**Setting the biaxial strain in the (0001) plane so that WMoSeS3 (P3m1) has the required minimum direct gap**

Which biaxial strain in the (0001) plane gives WMoSeS3 (P3m1) a minimum direct gap of 1.568 eV, within 0.020 eV? Runs with LAK in VASP 6.6.1 settle this. The crystal structures had previously been relaxed with r2SCAN+D3(BJ). Restrict the search to -1.2, 0, +1.2 and +2.4 %, since these are the only settings at which runs can be carried out.

At 0 % the result is 1.727 eV.

Since the result exceeds the target and one run gives no direction, we next try +1.2 % and obtain 1.568 eV. The target of 1.568 eV is met at +1.2 % (1.568 eV), after two runs.